The question addressed is at which biaxial strain in the (11-20) plane the band gap of MgCdSeS (P3m1) reaches 1.25 eV, within 0.01 eV. This is answered by PBEsol calculations in VASP. For this question, results can be obtained at 0, +0.5, +1 and +1.5 % only.

A first run was made at 0 %, giving 1.29 eV. As the value from the first run, made at the edge of the available settings, was too high, only settings on one side are left to be considered. The run with +0.5 % gives 1.24 eV. This agrees with the target of 1.25 eV within the tolerance. The search is therefore completed, after two runs. Interpolation between the runs places the exact value of 1.25 eV at about +0.400 %.